Which biaxial strain in the (001) plane gives MgTaNbO6 (P-42_1m) a band gap of 2.565 eV? The tolerance is 0.010 eV. Runs with PBEsol in Quantum ESPRESSO settle this. The permitted settings are -3.6, -2.4, -1.2 and 0 %. Runs at other settings are not possible.

The first run, at 0 %, gives 2.448 eV.

The opening run used the extreme setting at one end. Its value lay below the target. The remaining candidates all lie on one side of it. Of these, -2.4 % comes next. It yields 2.566 eV.

This lies within the tolerance, and the search ends.